For 12 crystals of three elements, the Young's modulus is calculated successively with PBEsol in VASP 6.6.1 until one is found with a value of 95.6 GPa, within 9.0 GPa. Earlier calculations provide the volume per atom of each candidate, as listed in the following table.

| candidate | structure | volume per atom (Å³) |
|---|---|---|
| BaVO3 | cubic perovskite | 11.9 |
| NaSrP | half-Heusler | 28.3 |
| TaNbTe8 | P422 | 28.7 |
| SrMg2N2 | P4mm | 16.2 |
| Cd2HgSe3 | I-4m2 | 28.5 |
| B3Sb2As | Imm2 | 16.4 |
| AuPd2Bi | Heusler | 17.7 |
| ScAl2N3 | I-4m2 | 11.7 |
| CuWO3 | cubic perovskite | 11.5 |
| PdPtSi | P-62m | 14.2 |
| BaGeO3 | cubic perovskite | 12.1 |
| ZnGa2Te4 | I-4 | 29.6 |

The choice of candidates rests on earlier findings for crystals of three elements, according to which their volumes per atom and Young's moduli mostly vary in opposite directions. For Cd2HgSe3, the first candidate, the Young's modulus is found to be 40.9 GPa. The value lies below the target. The next candidate is therefore NaSrP, with a smaller volume per atom of 28.3 Å³, and its calculation yields 49.0 GPa. As the result is too low, AuPd2Bi is chosen next, its volume per atom of 17.7 Å³ being smaller. It produces 73.6 GPa. Since the value falls short of the target, the search turns to a crystal with a smaller volume per atom, namely SrMg2N2 (16.2 Å³). The result is 80.6 GPa. Joining the last two results by a straight line indicates a volume per atom of roughly 13.0 Å³ for the target. The nearest remaining candidate is BaGeO3 (12.1 Å³), which gives 283.5 GPa. Since the value exceeds the target, the search turns to a crystal with a larger volume per atom, namely PdPtSi (14.2 Å³). The result is 164.7 GPa. Taken together with the guiding rule, the results place the volume per atom of the desired crystal between 14.2 Å³ and 16.2 Å³, in keeping with the target of 95.6 GPa. No candidate yet to be examined has a volume per atom in this range, and the search therefore concluded without a result. Of the crystals computed, SrMg2N2 came closest, with 80.6 GPa.